## Biaxial strain in the (0001) plane as a handle on the density of HfS2 (CdI2 type)

What we want is the biaxial strain in the (0001) plane at which HfS2 (CdI2 type) has a density of 6.10 g/cm³, give or take 0.02 g/cm³. To find it, we run PBE+D3(BJ) calculations in VASP. Our options for the calculation are -1.5, 0, +1.5 and +3 %. Any answer has to be one of these.

Starting with 0 %, the result is 6.24 g/cm³.

Here is the reasoning. The value is too high, and stretching a crystal usually lowers its density. Following that, we pick +3 % and get 5.96 g/cm³.

If the change were linear, the target would be at about +1.5 %. Nearest to that is +1.5 %, and the run there gives 6.09 g/cm³.

So we are within the tolerance of the target and can stop here.

Here are all the runs from above, listed in the order they were done.

<table>
<tr><th>strain (%)</th><th>density (g/cm³)</th></tr>
<tr><td>0</td><td>6.24</td></tr>
<tr><td>3</td><td>5.96</td></tr>
<tr><td>1.5</td><td>6.09</td></tr>
</table>